The task is to find a crystal with an elastic constant C44 of 89 GPa, within 3 GPa, among 12 crystals that contain gallium. Each candidate is calculated separately with LDA in Quantum ESPRESSO 7.5.

Previous calculations supply the volume per atom for all candidates. They are listed below.

| candidate | volume per atom (Å³) |
|---|---|
| GaBP2 (P-4m2) | 15.12 |
| CsGaF4 (I-4m2) | 17.75 |
| GaInO3 (R3c) | 10.68 |
| Al5GaN6 (P31m) | 10.40 |
| AlGaHgS4 (I-4) | 21.33 |
| ZnAlGaSe4 (I-4) | 22.72 |
| Ga3As2P (I-4m2) | 21.19 |
| ScGaNi2 (Heusler) | 12.76 |
| BaGaO2F (P4/mmm) | 12.42 |
| GaP (zinc blende) | 19.54 |
| GaAs (zinc blende) | 22.04 |
| GaN (zinc blende) | 11.08 |

Among crystals that contain gallium, a larger volume per atom has in earlier results mostly gone together with a lower elastic constant C44. The search draws on this tendency. Starting with GaN, we obtain 160 GPa. The next candidate, Ga3As2P, has a larger volume per atom of 21.19 Å³, since the last result was too high. It gives 62 GPa. The last two results define a straight line. It reaches the target at a volume per atom of roughly 18.40 Å³, so CsGaF4, at 17.75 Å³, is next. Its value is 17 GPa. Contrary to the rule of thumb, CsGaF4 takes the result further from the target. Other factors besides the volume per atom must play a part. We go on. Since the value is too low, the next candidate should have a smaller volume per atom. For BaGaO2F (12.42 Å³), the result is 89 GPa. This value is close enough to the target of 89 GPa. The search among the crystals ends here.